**Selecting from crystals of space group P4/mmm by bulk modulus**

We search 13 crystals of space group P4/mmm for a bulk modulus of 173 GPa within 6 GPa, calculating each candidate separately with SevenNet-l3i5 in SevenNet. Earlier calculations supply these values of the volume per atom for the candidates:

```
candidate	volume per atom (Å³)
La2In8Co	25.25
CaRuSeO2	16.28
NbSe2F	26.39
MoSiGe	14.61
NiMo	13.17
Ti4Co5Pt	13.21
Ba2TiTaO6	13.75
ScInN2	12.30
Sr2FeBiO6	14.05
CaSnPb2	29.69
In2Pd	22.24
Sr2SiGeO6	10.77
TiAlCo2	12.46
```

For crystals of space group P4/mmm, earlier results link a larger volume per atom to a lower bulk modulus in most cases, and the choice of the next candidate follows this trend. First, we calculate In2Pd and obtain 63 GPa. The result falls short of the target. We pick TiAlCo2, with a smaller volume per atom of 12.46 Å³, and obtain 192 GPa. The result exceeds the target. We pick Sr2FeBiO6, with a larger volume per atom of 14.05 Å³, and obtain 123 GPa. From a straight line through the last two points, the target lies at a volume per atom near 12.90 Å³. The nearest remaining crystal, NiMo at 13.17 Å³, returns 281 GPa. Since the value is too high, we move to a larger volume per atom and calculate Ba2TiTaO6 (13.75 Å³), which yields 153 GPa. Too low, so we choose Ti4Co5Pt, whose volume per atom is smaller at 13.21 Å³. Its result is 170 GPa. This crystal reaches the target of 173 GPa within the tolerance, and the search stops.